We searched for the strain along [001] under uniaxial stress at which BaO2 (I4/mmm) had a density of 5.909 g/cm³, allowing a deviation of 0.006 g/cm³. All runs used PBEsol in SIESTA. We could only run calculations at -3, -2, -1 and 0 %, so we limited the search to these settings.

The first run, at 0 %, gave 5.828 g/cm³.

We were too low at this stage. Since stretching a crystal usually lowers its density, we moved to -2 %, on the side that should correct this. That run gave 5.906 g/cm³. That result fell within the tolerance of the target, and we ended the search after two runs.